Reaching a target lattice thermal conductivity at 300 K in SrF2 (fluorite) through the biaxial strain in the (001) plane

The task is to find the biaxial strain in the (001) plane that gives SrF2 (fluorite) a lattice thermal conductivity at 300 K of 10.4 W/(m K) within 0.2 W/(m K). Each run is a PBEsol calculation in VASP. Runs are restricted to the following settings: -3.6, -2.4, -1.2 and 0 %.

The first run is at -2.4 % and gives 11.9 W/(m K). The value is above the target. With a single point the direction is unknown, so I tried -1.2 % next, which gives 10.3 W/(m K). That result is within the tolerance of the target, which ends the search.